Which value of the biaxial strain in the (10-10) plane gives Al5GaN6 (P31m) the required band gap

We want the biaxial strain in the (10-10) plane that brings the band gap of Al5GaN6 (P31m) to 3.67 eV, with a tolerance of 0.02 eV. To find it, we run calculations with LDA in VASP at several settings. The available settings are limited to -1, 0, +1 and +2 %.

Our first try is at 0 %, and it comes out at 3.96 eV.

We are above the target and need a second point to find the direction. At +2 %, the result is 3.67 eV. This meets the target of 3.67 eV within the tolerance, which took two runs in all.